Find the pressure at which CdCu2SiTe4 (I-42m) has a mean nearest-neighbour distance of 2.5105 Å, within 0.0080 Å. The runs use PBEsol in SIESTA. Only the settings 0, 2, 4 and 8 GPa can be used for runs.

Run 1, at 0 GPa, gives 2.5840 Å. Because pressure usually brings the atoms closer together, a result that is too high calls for 4 GPa next. It gives 2.5340 Å. Still short of the target in the right direction, we move further to 8 GPa. It yields 2.4964 Å. Neither 4 GPa nor 8 GPa is within the tolerance, although 2.5105 Å lies between their results. Of the two, 8 GPa is closer, with 2.4964 Å. Straight-line interpolation puts the target at about 6.5 GPa.